The question is which pressure brings the band gap of TaAsO4 (Cmmm) to 0.650 eV, within 0.010 eV. Calculations with PBEsol in VASP answer it. The set of possible settings is limited to 0, 1.5, 3 and 4.5 GPa.

Starting at 0 GPa yields 0.753 eV.

The first setting lay at the edge of the range. The resulting value was too high. The search could only continue in one direction. It continued with 1.5 GPa. The value there is 0.685 eV.

The direction was right, the step too short. So the search continues to 3 GPa. The result is 0.619 eV.

The search finds no suitable setting. 1.5 GPa and 3 GPa are adjacent, and 0.650 eV lies between their results. Both miss the tolerance. The best of the two is 3 GPa, at 0.619 eV. A linear estimate places the target at about 2.3 GPa.